I wanted to know at which biaxial strain in its plane the ionisation energy of MnBiSbTe4 (single layer) reaches 4.947 eV, within 0.010 eV. I answered this with calculations using r2SCAN+rVV10 in VASP. I had relaxed the crystal structures with PBE before these calculations. My runs can be set up at 0, +1.2, +2.4 and +3.6 % and nowhere else.

At +2.4 %, the first run gives 5.037 eV. Too high, but from one run alone I could not tell which way to move. A second run at +3.6 % gives 5.104 eV. The linear estimate from the last two runs is about +0.8 %. I used +1.2 %, the nearest setting available, and it gives 4.943 eV. The result meets the target of 4.947 eV within the tolerance, so the search ends after three runs.